The task is to find, among 10 crystals of space group Pmmm that contain bromine, a crystal whose lattice parameter b lies within 0.08 Å of 5.70 Å. Candidates are calculated one after the other with MACE-MPA-0 in MACE. The following table lists the candidates and their mean atomic masses, which are already known.

```
candidate    mean atomic mass (u)
CaMgSnPBr3                     65
MgAgHBr2                       59
RbMgHBr2                       54
Cs2Ge2I3Br3                   103
KMgHBr2                        45
CsSnI2Br                      117
InSnBrO3                       60
NaMgHBr2                       42
Y2PBrCl2                       60
NaZnHBr2                       50
```

In earlier results for crystals of space group Pmmm that contain bromine, a larger lattice parameter b is mostly found together with a higher mean atomic mass. This helps in picking the next candidate.

The first result is that of Cs2Ge2I3Br3: 5.87 Å. This is too high, so a crystal with a lower mean atomic mass is next: CaMgSnPBr3, whose mean atomic mass is 65 u. It gives 5.75 Å. This is the crystal sought, since its result meets the target of 5.70 Å.